Among 14 crystals that contain magnesium, a crystal is sought whose volume per atom lies within 0.80 Å³ of 10.47 Å³. The volume per atom is obtained candidate by candidate from AM05 calculations in VASP. The known values of mean atomic mass for the candidates are collected in the table below.

| candidate | structure | mean atomic mass (u) |
|---|---|---|
| MgCdTeS | Cm | 74.09 |
| MgAgSb | half-Heusler | 84.64 |
| MgZnO2 | P3m1 | 30.42 |
| MgAl | Pmma | 25.64 |
| MgF2 | fluorite | 20.77 |
| Mg3Bi2 | P-3m1 | 98.17 |
| MgZnSi | half-Heusler | 39.26 |
| SrMgTe2 | P4/mmm | 91.78 |
| MgAg | CsCl type | 66.09 |
| CaMg3F8 | Pm-3m | 22.08 |
| Mg4TeSe2S | Pm | 51.85 |
| MgCuSe2 | P3m1 | 61.45 |
| Mg2Sn | antifluorite | 55.77 |
| MgZnHgTe3 | Imm2 | 112.18 |

Within crystals that contain magnesium, earlier results suggest that the volume per atom is mostly larger where the mean atomic mass is higher. The candidates are chosen with this in mind. The search started from SrMgTe2, for which the calculated volume per atom is 31.99 Å³. Because the result is too high, a candidate with a lower mean atomic mass followed, namely CaMg3F8 with 22.08 u. The calculated value is 10.94 Å³. As this agrees with the target of 10.47 Å³, the crystal in question is the one sought, found after two runs.